The question is at which share of Ta replaced by Nb the lattice parameter b of Ta2O5 (Pbam) equals 11.9876 Å, to within 0.0010 Å. It is answered by PBEsol calculations carried out in VASP 6.6.1. Runs are available only at the following settings: 0, 25, 50, 75 and 100 %.

Run 1, at 100 %: 12.0345 Å. Run 1 was made at an extreme setting, and its result was too high. The search therefore continues on one side only, with 50 %. Result: 11.9908 Å. Direction correct, step insufficient. Next run at 25 %: 11.9879 Å. The search is terminated: the tolerance is satisfied after three runs.